Target: change in volume per atom of 2.546 %, tolerance 0.100 %. Candidates: 11 platinum-doped crystals. Method: SevenNet-l3i5. Program: SevenNet. Calculations are made one candidate at a time. The distance to the site's neighbours of each candidate, known from earlier calculations, is listed below.

| candidate | crystal structure | defect | mean distance to neighbours (Å) |
|---|---|---|---|
| NbNiSi | half-Heusler | Pt-doped, cell of 24 atoms | 2.543 |
| CuBi2 | I4/mcm | Pt-doped, cell of 24 atoms | 2.961 |
| CuBiSeO | P4/nmm | Pt-doped, cell of 32 atoms | 2.833 |
| NiAg | R-3m | Pt-doped, cell of 32 atoms | 2.714 |
| CoNi4Ru3 | P2/m | Pt-doped, cell of 32 atoms | 2.639 |
| HfNi2 | cubic Laves | Pt-doped, cell of 24 atoms | 2.547 |
| Ta2AgSb3 | P-4m2 | Pt-doped, cell of 24 atoms | 2.806 |
| CoNiSi4 | R-3m | Pt-doped, cell of 24 atoms | 2.474 |
| Na3CuO2 | R-3c | Pt-doped, cell of 24 atoms | 1.934 |
| Al5Ni2 | P6_3/mmc | Pt-doped, cell of 28 atoms | 2.559 |
| Co | fcc | Pt-doped, cell of 27 atoms | 2.553 |

For platinum-doped crystals, earlier results indicate that distance to the site's neighbours and change in volume per atom mostly move in opposite directions: a larger distance to the site's neighbours goes with a smaller change in volume per atom. This relation is used to select candidates. The first candidate is Pt-doped Ta2AgSb3. Its change in volume per atom is -0.175 %. Below target. Selecting a smaller distance to the site's neighbours: Pt-doped CoNiSi4, distance to the site's neighbours 2.474 Å, result 2.498 %. The result agrees with the target of 2.546 % within the tolerance. This crystal is therefore the one sought, found after two runs.